Calculations with r2SCAN+rVV10 in VASP 6.6.1 are used to find, among 9 crystals of space group Pm, one with a band gap of 1.8 eV within 0.1 eV. Each calculation treats a single candidate. All calculations use structures relaxed beforehand with PBEsol. The table below gives the known mean atomic mass of every candidate.

```
candidate    mean atomic mass (u)
HfSiGeSnO8                     44
SiGe3Sn2N8                     43
Co2Ag2Si3Ge                    61
GeSnSe2                        87
Zn4TeSe2S                      72
SiGe5Sb8                       98
Al5GaAs6                       55
Be3CdO4                        25
NbZn2BiN4                      61
```

In earlier results for crystals of space group Pm, the mean atomic mass and the band gap mostly move in opposite directions, a higher mean atomic mass corresponding to a smaller band gap. This trend directs the search.

Starting with Co2Ag2Si3Ge, one obtains 0.0 eV. The result falls short of the target. The next candidate is therefore Be3CdO4, whose mean atomic mass is lower at 25 u. Its result is 2.2 eV. The value lies above the target. Choosing a higher mean atomic mass, the next candidate is SiGe3Sn2N8 at 43 u, giving 1.8 eV. This is the crystal that was looked for, and the search stops here.